### Adjusting the biaxial strain in the (100) plane to set the density of Sc3Ga2N5 (C2/m)

We seek the biaxial strain in the (100) plane at which Sc3Ga2N5 (C2/m) has a density of 5.44 g/cm³, to within 0.01 g/cm³, and determine it with PBEsol calculations in VASP 6.6.1. Only a discrete set of settings can be examined here, namely -2.25, -1.5, -0.75 and 0 %.

The search starts at 0 %, where the calculation gives 5.42 g/cm³.

The value so far is too low. Since stretching a crystal usually lowers its density, the next setting lies on the side that corrects this, and it is -0.75 %. It gives 5.48 g/cm³. The search ends without a setting that meets the tolerance. The neighbouring settings -0.75 % and 0 % give results on either side of 5.44 g/cm³, and of these 0 % comes closest, with 5.42 g/cm³. Interpolating linearly between them places the target at about -0.25 %.